Target change in volume per atom in mercury-doped crystals that contain selenium: candidate search

Among 12 mercury-doped crystals that contain selenium, one with a change in volume per atom of 0.407 % ± 0.100 % is sought. Each candidate is calculated in turn, using PET-OMat-S in UPET 0.3.1.

The distance to the site's neighbours of each candidate is known from earlier calculations:

<table>
<tr><th>candidate</th><th>crystal structure</th><th>defect</th><th>mean distance to neighbours (Å)</th></tr>
<tr><td>ZnCu2GeSe4</td><td>I-42m</td><td>Hg-doped, cell of 32 atoms</td><td>2.6669</td></tr>
<tr><td>AlGaCu2Se4</td><td>I-4</td><td>Hg-doped, cell of 32 atoms</td><td>2.6807</td></tr>
<tr><td>TiZnCdSe4</td><td>I-4</td><td>Hg-doped, −3% biaxial strain in the (001) plane, cell of 35 atoms</td><td>2.6900</td></tr>
<tr><td>NaInSe2</td><td>R-3m</td><td>Hg-doped, cell of 28 atoms</td><td>2.8992</td></tr>
<tr><td>CdSe</td><td>wurtzite</td><td>Hg-doped, cell of 36 atoms</td><td>2.7111</td></tr>
<tr><td>GaCuSeS</td><td>I2_12_12_1</td><td>Hg-doped, cell of 32 atoms</td><td>2.5961</td></tr>
<tr><td>TlBiSe2</td><td>R-3m</td><td>Hg-doped, +2% biaxial strain in the (0001) plane, cell of 28 atoms</td><td>3.2740</td></tr>
<tr><td>Zn5SeS4</td><td>I-4</td><td>Hg-doped, cell of 30 atoms</td><td>2.5622</td></tr>
<tr><td>Na2H6SeSO10</td><td>P1</td><td>Hg-doped, cell of 40 atoms</td><td>2.5115</td></tr>
<tr><td>InCuSe2</td><td>I-42d</td><td>Hg-doped, cell of 32 atoms</td><td>2.6921</td></tr>
<tr><td>Cu3PSe4</td><td>Pmn2_1</td><td>Hg-doped, cell of 32 atoms</td><td>2.7082</td></tr>
<tr><td>GaInCu2Se4</td><td>I-4</td><td>Hg-doped, cell of 32 atoms</td><td>2.6707</td></tr>
</table>

Earlier results for mercury-doped crystals that contain selenium show that those with a larger distance to the site's neighbours mostly have a smaller change in volume per atom. This guides the choice of candidates.

Hg-doped GaInCu2Se4 is calculated first: 1.312 %. A candidate with a larger distance to the site's neighbours should bring the value down. The next one is Hg-doped NaInSe2, whose distance to the site's neighbours is 2.8992 Å, and it gives 0.364 %. This crystal satisfies the search for 0.407 %. Total: two runs.